To find the strain along [010] under uniaxial stress that brings the density of TiTa2Si6 (C222) to 7.590 g/cm³ within 0.008 g/cm³, runs with PBEsol in VASP 6.6.1 are made at several settings. Runs could be performed at -3, -2, -1 and 0 % and at no other settings.

The first run, at -2 %, gives 7.650 g/cm³. Here the value was too high, and stretching a crystal usually lowers its density. The next setting chosen on that basis was 0 %, giving 7.541 g/cm³.

The last two runs, joined by a straight line, point to about -0.9 %. The closest available setting, -1 %, gives 7.595 g/cm³. That result is within the tolerance, and no further runs were needed.